At which shear strain between [001] and [010] does the mean nearest-neighbour distance of HfTiTa2Si8 (P2) come to 2.554 Å, within 0.001 Å? The question is addressed by calculations with rev-vdW-DF2, carried out in CP2K 2026.2. Calculations are available only at 0, +2.25, +4.5 and +6.75 %, so the question can be answered only for these settings.

The search begins at +6.75 %, where the result is 2.546 Å. Because the opening run at the extreme end of the range already produced a value below the target, the search could move in one direction only. At +4.5 % the result was 2.554 Å. That value is acceptable, and the search is complete.